Using PBEsol+D3(BJ) in VASP 6.6.1, we go through 13 crystals that contain arsenic one by one, looking for a formation energy of -0.29 eV/atom within 0.02 eV/atom. Below is the volume per atom of each candidate, as found in earlier calculations.

```
candidate    structure  volume per atom (Å³)
AlGa2As3        P6_3mc                  22.1
Ga2In2SbAs3         Pm                  25.9
Al2In2BiAs3         Pm                  26.7
As2TeC2          P-3m1                  15.4
Mg2AsN3         Cmc2_1                  11.8
Al4As3P           Amm2                  21.7
LiBeAs          P4/nmm                  13.4
ZnCdAsCl           R3m                  25.5
In2AsP            P3m1                  26.0
Al2In2SbAs3         Pm                  26.2
Al4As3P          P-43m                  21.7
Al4SbAs3         P-43m                  23.8
In4SbAs3         P-43m                  28.9
```

In earlier results for crystals that contain arsenic, the ones whose volume per atom is larger mostly have a formation energy that is higher, so the volume per atom is a useful guide here. The first candidate is Al4As3P (Amm2), and its formation energy comes out as -0.39 eV/atom. Below the target. Al4SbAs3 has a larger volume per atom, 23.8 Å³, and gives -0.25 eV/atom. The linear estimate from the last two results is a volume per atom of about 23.2 Å³. We take AlGa2As3, at 22.1 Å³ the nearest one left, and get -0.29 eV/atom. We have our answer: AlGa2As3, with -0.29 eV/atom. That took three runs.